We want the share of As replaced by Sb at which BAs (zinc blende) has a density of 5.7 g/cm³, to within 0.1 g/cm³, and we find it with PBEsol calculations in CP2K. Only 0, 25, 50, 75 and 100 % are available as settings for the runs.

At 100 %, the first calculation comes out at 6.0 g/cm³.
The opening run sat at one end of the range of settings, and its value was too high. With only one direction left to explore, we move to 50 %, which produces 5.7 g/cm³.
With this result inside the tolerance, the search is complete after two runs.